## LuYSi2O7 (C2): strain along [010] under uniaxial stress for a specified band gap

At which strain along [010] under uniaxial stress does LuYSi2O7 (C2) have a band gap of 4.786 eV, within 0.004 eV? This is determined with PBEsol calculations in ABINIT. Runs are possible only at 0, +0.75, +1.5 and +2.25 %.

At +2.25 %, the result is 4.697 eV.
The opening run at the end of the available range fell short of the target. With one side excluded, +1.5 % is tried next. It gives 4.731 eV.
From a straight line through the last two points, the target lies near +0.29 %. At 0 %, the nearest setting, the result is 4.783 eV.
With this result inside the tolerance, the search ends. It took three runs.